This section records a search for the biaxial strain in the (001) plane at which the volume per atom of ZrTi3Si4 (Pm) equals 14.76 Å³ to within 0.02 Å³. All runs used LDA in GPAW 26.7.0. The answer has to come from runs at -1, -0.5, 0, +0.5 and +1 %, as I cannot run at any other setting.

I started at 0 %, which gives 14.92 Å³. The current value is too high. From physics, stretching a crystal usually gives it more volume. The next setting is therefore -1 %, and there the value is 14.76 Å³. I accepted this value, since it lies within the tolerance, and made no further runs.